Finding the strain along [001] under uniaxial stress that gives MgO (rock salt) the wanted transverse strain

We want to find the strain along [001] under uniaxial stress at which MgO (rock salt) has a transverse strain of -0.5 %, within 0.1 %. The runs are done with PBEsol in Quantum ESPRESSO. Keep in mind that calculations are available only at -2, -1, +1 and +2 %, so the answer has to be one of these settings.

The calculation at -1 % comes out at 0.2 %.
So far the result is too high. Recall that a crystal that is stretched in one direction usually shrinks across it. Following that, we try +1 % next and obtain -0.2 %.
Drawing a straight line through the last two results, we expect the target at about +2.5 %. The nearest setting we can use is +2 %, and it gives -0.5 %.
The result lies within the tolerance, and we are done.